**Screening crystals of space group Cm by their mean nearest-neighbour distance**

The task is to find, among 13 crystals of space group Cm, a crystal with a mean nearest-neighbour distance of 1.99 Å, give or take 0.03 Å. Calculations with MACE-MPA-0, carried out in MACE, are made for one candidate after another.

We already have the mean atomic mass for all candidates, and it is listed below.

| candidate | mean atomic mass (u) |
|---|---|
| Al4InBN6 | 26.47 |
| SiC | 20.05 |
| AlGa4InAs2P4 | 57.87 |
| Zn3BeTe4 | 89.44 |
| ScAlIn4N6 | 51.27 |
| Ga2B3P3N2 | 29.28 |
| MgGe2PbN4 | 54.10 |
| Zn2CdTe2O | 85.73 |
| In2GeSnO7 | 48.45 |
| Ga2InN3 | 49.38 |
| TaNb2AsP2 | 83.94 |
| HfTaNbN3 | 82.39 |
| Al2InSb2As | 81.20 |

Earlier results for crystals of space group Cm show that those with a higher mean atomic mass mostly have a larger mean nearest-neighbour distance as well. This trend guides the choice of which candidate to try next. We start with ScAlIn4N6, for which the calculation gives 2.08 Å. Since the value lies above the target, we turn to a crystal with a lower mean atomic mass, namely In2GeSnO7 with 48.45 u, and obtain 1.91 Å. That result is too low, so a crystal with a higher mean atomic mass comes next: Ga2InN3, whose mean atomic mass is 49.38 u. It gives 1.99 Å. Because this result meets the target of 1.99 Å within the tolerance, this crystal is the one the search was after.